Which of 12 crystals that contain nitrogen has a formation energy of -1.444 eV/atom, within 0.070 eV/atom? The formation energy is calculated with optPBE-vdW in VASP, one candidate at a time.

For each candidate, the volume per atom is already available from previous calculations.

```
candidate,structure,volume per atom (Å³)
HfNbN2,P6_3/mmc,11.32
CsZn4AsN2,P4/mmm,18.31
CdSiN2,R-3m,16.11
CsCd4AsN2,P4/mmm,23.44
Au2C2SN2O,Pm,19.21
Ta3NbN2,P3m1,13.71
C4S3N5,P-1,14.25
TiAlN2,R-3m,9.13
Ag2C2SN2O,Pm,18.38
ZrHfN2,P6_3/mmc,12.05
Mg2TaN3,C2/m,10.61
TiVN2,R-3m,9.23
```

For crystals that contain nitrogen, earlier results indicate that the formation energy is mostly higher where the volume per atom is larger. This serves as a guide.

The first candidate is Ag2C2SN2O. Its formation energy comes out as -0.076 eV/atom. A value above the target calls for a smaller volume per atom. The choice is HfNbN2, whose volume per atom is 11.32 Å³, and its result is -1.484 eV/atom. The result matches the target of -1.444 eV/atom within the tolerance. This crystal is the one looked for.